# Search over biaxial strain in the (001) plane for a target density in Si3Sn (P-4m2)

For Si3Sn (P-4m2), the biaxial strain in the (001) plane is adjusted until the density comes to 3.453 g/cm³, within 0.007 g/cm³. The density is calculated with PBE in CP2K. Runs are available only at -1.6, -0.8, 0, +0.8 and +1.6 %.

The search starts at 0 %. The result is 3.518 g/cm³. So far the result is too high. Because stretching a crystal usually lowers its density, the search moved to +1.6 %. That run gave 3.451 g/cm³. The search finished after two runs. The last result is within the tolerance. Between the runs, interpolation gives about +1.552 % for exactly 3.453 g/cm³.